Question: which of these 11 zinc-doped crystals that contain nitrogen reaches a change in volume per atom of 2.8 %, within 0.3 %? I answer it by calculating candidates one by one with r2SCAN in VASP 6.6.1.

Here is the distance to the site's neighbours of each candidate as known from earlier calculations.

```
candidate    crystal structure                      defect  mean distance to neighbours (Å)
Al2InN3                 Cmc2_1  Zn-doped, cell of 24 atoms                            2.018
Al2GaIn3N6                P3m1  Zn-doped, cell of 36 atoms                            2.018
KNa2BN2                 I4/mmm  Zn-doped, cell of 30 atoms                            2.105
Al3B5N8                     Cm  Zn-doped, cell of 32 atoms                            1.896
Al3Ga3PN5                 P3m1  Zn-doped, cell of 36 atoms                            2.081
Li3BN2                P4_2/mnm  Zn-doped, cell of 24 atoms                            1.754
AlGaB4N6                    Pm  Zn-doped, cell of 24 atoms                            1.902
Al2Ga4As3N3               P3m1  Zn-doped, cell of 36 atoms                            2.203
Si3N4                     P31c  Zn-doped, cell of 28 atoms                            1.925
MgSiN2                    R-3m  Zn-doped, cell of 28 atoms                            2.164
YAlN2                     R-3m  Zn-doped, cell of 28 atoms                            2.287
```

Earlier results for zinc-doped crystals that contain nitrogen show that those with a larger distance to the site's neighbours mostly have a smaller change in volume per atom. I use this to choose the next candidate.

For Zn-doped Al3Ga3PN5, my first candidate, I obtain 0.4 %. Too low. I move to a smaller distance to the site's neighbours and choose Zn-doped Si3N4 (1.925 Å), which gives 2.7 %. With this I have found the crystal for the target of 2.8 % after two runs.